The aim is to identify the biaxial strain in the (100) plane for which the mean nearest-neighbour distance of ZrHfTi2O8 (C2/m) equals 1.9817 Å to within 0.0004 Å. This is addressed by calculations with VASP at the PBEsol level. The settings accessible to the calculations are restricted to -1, -0.5, 0, +0.5 and +1 %.

A first run at 0 % gives 1.9838 Å. It is known that stretching a crystal usually moves its atoms apart. With the value so far too high, -0.5 % was therefore calculated next, giving 1.9818 Å. This result meets the target within the tolerance. The search was accordingly concluded, two runs having been made in all.